Which of 10 crystals of space group R-3m has an elastic constant C13 of 112.68 GPa, within 3.00 GPa? We answer this by calculating the elastic constant C13 of one candidate after another with r2SCAN in the unnamed code. The following table lists the volume per atom of the candidates, taken from earlier calculations.

```
candidate   volume per atom (Å³)
KCrS2                       20.4
InAgSe2                     22.6
ZrAlC2                      11.5
AlInAu2O4                   12.9
LiBiTe2                     29.9
ScAgO2                      13.8
SiC4                         7.6
AlAu                        16.8
CoNi2IrSi8                  13.4
GeSn4Te5                    31.1
```

Earlier results for crystals of space group R-3m link a larger volume per atom to a lower elastic constant C13 in most cases, and the candidates are chosen accordingly. InAgSe2 is calculated first and gives an elastic constant C13 of 47.61 GPa. This is below the target, so a crystal with a smaller volume per atom is next: ZrAlC2, with 11.5 Å³. It gives 123.65 GPa. Drawing a straight line through the last two points gives a volume per atom of about 13.1 Å³ for the target. AlInAu2O4, with 12.9 Å³, is the nearest of those left and gives 115.74 GPa. Since the result exceeds the target, the next candidate has a larger volume per atom. This is CoNi2IrSi8 (13.4 Å³), which gives 112.80 GPa. It is the crystal that was looked for, and the search ends here.